Here the search runs over crystals, not settings: 16 crystals that contain barium, each calculated in turn with SevenNet-l3i5 in SevenNet, until one has a mean nearest-neighbour distance of 1.98 Å within 0.03 Å.

Here are the candidates with their known mean atomic mass:

| candidate | structure | mean atomic mass (u) |
|---|---|---|
| BaHf2SnO6 | P4/mmm | 70.9 |
| BaCa2PbO | P4/mmm | 88.1 |
| BaTi2PbO6 | R3m | 53.6 |
| Ba2CuSe3 | P-6 | 95.9 |
| Ba2RuO4 | I4/mmm | 62.8 |
| Ba2LaNbO6 | Fm-3m | 60.2 |
| BaCa3Nb2Al2O12 | I4mm | 34.5 |
| BaTiAl2O6 | P4/mmm | 33.5 |
| BaSnF4 | R-3m | 55.3 |
| BaSr2CdFe2O6 | Cm | 52.7 |
| BaSrRu2O6 | Amm2 | 52.3 |
| Ba2ZrSnO6 | P4/mmm | 58.1 |
| BaCaRu2O6 | P4/mmm | 47.6 |
| BaSrZnP2 | Cmc2_1 | 70.5 |
| Ba3Ti2NbO9 | P-3m1 | 49.6 |
| Ba2SO | P-3m1 | 80.7 |

Earlier results show a rule for crystals that contain barium: if the mean atomic mass is higher, the mean nearest-neighbour distance is mostly larger too. The choice follows this rule.

First comes BaSrRu2O6: 2.14 Å. That is too high, so the next crystal should have a lower mean atomic mass: BaCaRu2O6, with 47.6 u. It gives 2.14 Å. Since the value is too high, the next candidate has a lower mean atomic mass: BaCa3Nb2Al2O12 with 34.5 u, giving 2.08 Å. This lies above the target. A crystal with a lower mean atomic mass comes next, namely BaTiAl2O6 (33.5 u), and the result is 1.99 Å. That matches 1.98 Å closely enough, and we have found our crystal.